Which of these 10 crystals of space group Cmm2 reaches a mean nearest-neighbour distance of 2.75 Å, within 0.04 Å? We find out by running r2SCAN in the unnamed code on one candidate after another.

Each candidate's mean atomic mass is known in advance, and the table lists it.

| candidate | mean atomic mass (u) |
|---|---|
| Ta2MoO8 | 53 |
| V2MoO8 | 30 |
| Zn2Hg3Pb3Se8 | 124 |
| ZnCd3Te2S2 | 90 |
| Mn4Ni7Pt5 | 100 |
| TiTaW2 | 149 |
| TiNbSiGe | 60 |
| GaIn3Sb2P2 | 90 |
| Nb2MoO8 | 37 |
| TaWMo2 | 139 |

Earlier results give a guide for crystals of space group Cmm2: when the mean atomic mass is higher, the mean nearest-neighbour distance is mostly larger as well.

First up is ZnCd3Te2S2, with a mean nearest-neighbour distance of 2.53 Å. Below the target, so we choose Mn4Ni7Pt5, whose mean atomic mass of 100 u is higher, and obtain 2.57 Å. A straight line through the last two results puts the target at a mean atomic mass of about 145 u. Of those left, TiTaW2 comes nearest (149 u), and it gives 2.73 Å. That does it: TiTaW2 gives 2.73 Å, within tolerance, after three runs.